**Search for the thickness of a film with (11-20) faces at which MgCd3Se3S (R3m) reaches a given band gap**

Goal: a band gap of 2.58 eV for MgCd3Se3S (R3m), within 0.03 eV, by varying the thickness of a film with (11-20) faces. All runs use RPBE in SIESTA 5.4.2. All calculations use structures relaxed earlier with PBEsol. Calculations can be run at 4.2, 6.4, 8.5 and 10.6 Å and at no other settings.

The first run, at 10.6 Å, gives 1.93 eV. The value from the first run, made at an end of the range, is too low. The settings left all lie on one side. The next run uses 8.5 Å and yields 2.06 eV.

Not far enough yet. The run at 6.4 Å, further in the same direction, gives 2.13 eV. Continuing in the same direction to 4.2 Å gives 2.57 eV. That is close enough to 2.58 eV, and no further runs are made.